Calculations with PW91 in SIESTA 5.4.2 are carried out on 10 crystals that contain indium, one at a time, to find one with an effective hole mass of 0.421 mₑ, within 0.080 mₑ. The crystal structures used in these calculations had previously been relaxed with PBE.

Values of the minimum direct gap from earlier calculations are available for each candidate and are shown in the table below.

| candidate | structure | minimum direct gap (eV) |
|---|---|---|
| Y3Sc2InN6 | P3m1 | 1.036 |
| AlGa2InO6 | R3 | 2.490 |
| In3BiO6 | R3 | 2.291 |
| Al3GaInN5 | R3m | 1.321 |
| Sc5AlIn2N8 | P3m1 | 1.572 |
| AlGa5In2N8 | P3m1 | 0.606 |
| YScInN3 | Imm2 | 1.506 |
| AlInCdO4 | R3m | 1.048 |
| SrIn2S4 | Cccm | 2.261 |
| ScAlInN3 | P3m1 | 2.253 |

The selection of candidates is guided by earlier results for crystals that contain indium, in which a larger minimum direct gap mostly goes with a larger effective hole mass.

1. For AlGa2InO6, the first crystal considered, the calculation gives 1.642 mₑ.
2. This is too high, so a crystal with a smaller minimum direct gap is chosen next: Sc5AlIn2N8, with a minimum direct gap of 1.572 eV. It gives 0.952 mₑ.
3. The straight line through the two latest results reaches the target at a minimum direct gap near 0.866 eV. Y3Sc2InN6, whose minimum direct gap of 1.036 eV is the closest among those left, gives 0.437 mₑ.

This is the crystal that was sought, and the search concludes here.